**Determination of the biaxial strain in the (001) plane yielding a specified volume per atom for Ti3IrSi4 (Pm)**

For Ti3IrSi4 (Pm), the biaxial strain in the (001) plane that brings the volume per atom to 14.26 Å³ within 0.01 Å³ was sought through calculations with PBEsol in VASP. Calculations can be performed only at the following settings: -1, -0.5, 0, +0.5 and +1 %.

Initially, a value of 14.09 Å³ was obtained at -0.5 %.

The result up to this point was too low. This, together with the fact that stretching a crystal usually gives it more volume, led to 0 % being calculated next, and 14.14 Å³ was obtained.

A straight line through the last two runs reaches the target at about +1.20 %. The nearest available setting, +1 %, gave 14.26 Å³.

The target of 14.26 Å³ was thus met within the tolerance, and no further runs were made.